This section determines the biaxial strain in the (001) plane at which BaSrTi2O6 (P4/mmm) has an in-plane stress of 2.419 GPa, within 0.500 GPa, using rigid-ion Morse in LAMMPS 22 Jul 2025. Calculations can only be run at -2, -1, +1 and +2 %.

A first run at −1 % results in −2.416 GPa. Because more stretching needs more tensile stress, a value that is too low calls for a move toward +1 %. The run there gives 2.228 GPa. That is close enough to 2.419 GPa, so the search stops after two runs.